## Looking for a crystal with a chosen density among crystals of space group I4/mmm that contain arsenic

In this part I wanted to find out which of 11 crystals of space group I4/mmm that contain arsenic has a density of 5.335 g/cm³, within 0.200 g/cm³. I calculated the density for one candidate at a time with MACE-MPA-0 in MACE. For every candidate the mean atomic mass was known beforehand, as shown in the table.

\begin{tabular}{lr}
\hline
candidate & mean atomic mass (u) \\
\hline
BaMg2As2 & 67 \\
BaRh2As2 & 99 \\
K5Sr2As3 & 60 \\
CaFe2As2 & 60 \\
BaMo2As2 & 96 \\
Nb2PbAs2O9 & 49 \\
Ca4As2O & 47 \\
SrRu2As2 & 88 \\
SrNi2As2 & 71 \\
LaPd2As2 & 100 \\
CaPd2As2 & 81 \\
\hline
\end{tabular}

Among crystals of space group I4/mmm that contain arsenic, a higher mean atomic mass mostly goes with a higher density, according to earlier results. This helped me decide which candidate to try.

I started with CaPd2As2, which gave 6.899 g/cm³. To bring the result down, I went to BaMg2As2, which has a lower mean atomic mass (67 u). Its result was 4.232 g/cm³. Using the last two results for a linear estimate, I expected the target at a mean atomic mass of about 73 u. Among the remaining crystals, SrNi2As2 with 71 u was the nearest, and its result was 6.566 g/cm³. In the end, the search gave no crystal in the range I needed. My results and the search rule placed the wanted mean atomic mass between 67 u and 71 u, and none of the candidates still open to me has a value there. The nearest result I obtained belongs to BaMg2As2, with 4.232 g/cm³.